# The band gap of crystals of space group Pm and the search for a target value

Among 8 crystals of space group Pm, one with a band gap of 1.708 eV, within 0.100 eV, is sought. Candidates are calculated one at a time with PBEsol in CP2K 2026.2. The crystal structures were relaxed beforehand with r2SCAN.

Known for all candidates is the mean atomic mass, listed here:

```
candidate   mean atomic mass (u)
ZrHfGe2O8                  45.25
Co2NiPtSi4                 60.50
Ta2WCN2                    97.63
Cu2Ir2W3Mo                144.88
NiPt3Si4                   94.53
ZrHfSn2O8                  52.93
Ni3PtSi3Ge                 66.01
ZrHfSi2O8                  37.82
```

The choice rests on earlier results for crystals of space group Pm, in which a higher mean atomic mass mostly comes with a smaller band gap. Calculated first, Co2NiPtSi4 gives a band gap of 0.000 eV. That lies below the target. Choosing a lower mean atomic mass leads to ZrHfSi2O8, at 37.82 u, which gives 4.207 eV. By a straight line through the last two results, the target lies at a mean atomic mass of roughly 51.29 u. Next is ZrHfSn2O8 (52.93 u), with a result of 2.875 eV. No untried candidate has a mean atomic mass between 52.93 u and 60.50 u, which is where the results so far and the search rule put the wanted crystal. The search therefore stops. Its closest result was 2.875 eV, for ZrHfSn2O8.